For ZnO (wurtzite), the strain along [0001] under uniaxial stress is adjusted until the transverse strain comes to -0.482 %, within 0.060 %. The transverse strain is calculated with PBEsol in VASP 6.6.1. Runs are available only at -2, -1, +1 and +2 %.

Run one is at +2 % and gives -0.656 %. The last result was too low. The next setting was chosen on the side indicated by a known effect. That effect is that a crystal that is stretched in one direction usually shrinks across it. With -1 %, the value is 0.342 %.

Since the target is between the results at -1 % and +2 %, the next run is at +1 %. It gives -0.333 %. The settings +1 % and +2 % are neighbours. The target of -0.482 % lies between their results. Neither result is within the tolerance. The closer one is +1 %, with -0.333 %. A straight line between the two results reaches the target at about +1.5 %.